### Finding the biaxial strain in the (001) plane that gives ZnSe (zinc blende) a chosen strain normal to the plane

Suppose we need the strain normal to the plane of ZnSe (zinc blende) to be -2.221 %, within 0.200 %. We find the biaxial strain in the (001) plane that achieves this by calculating with PBE in VASP at one setting after another. Only a fixed set of settings is available for the runs, namely -2, -1, +1 and +2 %.

To start, we try +1 %, which gives -1.155 %.

The result so far is too high. Since a crystal that is stretched in a plane usually gets thinner across it, the next setting should lie on the side that corrects this, so we ran +2 %, which gave -2.307 %.

This result meets the target within the tolerance, so we stopped the search at this point.